Choosing the pressure at which Ga2In2Te3Se (Pmm2) attains a required volume per atom

For Ga2In2Te3Se (Pmm2), which pressure gives a volume per atom of 25.9 Å³, within 0.1 Å³? We answer this with calculations in MACE 0.3.16, using MACE-MPA-0. Runs are possible at 0, 1.5, 3 and 4.5 GPa and at no other settings.

The first run, at 1.5 GPa, gives 26.6 Å³.
So far the result is too high. Given that pressure lowers the volume per atom, the setting on the side indicated is 4.5 GPa, and it yields 25.3 Å³.
The last two points, joined by a straight line, reach the target at about 3.1 GPa. The closest available setting, 3 GPa, gives 25.9 Å³.
Since this is close enough to 25.9 Å³, the search ends at this point.

Below, the runs just described are listed in the order in which they took place.

```
pressure (GPa)  volume per atom (Å³)
1.5                             26.6
4.5                             25.3
3                               25.9
```